## Finding the share of In replaced by Ga that gives In2AsP (P-4m2) a target lattice parameter c

Here we search for the share of In replaced by Ga that brings the lattice parameter c of In2AsP (P-4m2) to 6.048 Å within 0.020 Å, using SevenNet-0 in SevenNet. Keep in mind that runs are possible only at 0, 25, 50, 75 and 100 %.

We start at 100 % and obtain 5.635 Å. The first run used a setting at one end of the range, and its value came out too low. That leaves only settings on one side, so the next run uses 50 %, which gives 5.794 Å. That step helped but did not reach the target, so we continue to 0 % and get 6.059 Å. This matches the target of 6.048 Å within the tolerance, so the search stops after three runs. Interpolated between the runs, exactly 6.048 Å corresponds to about 2.1 %.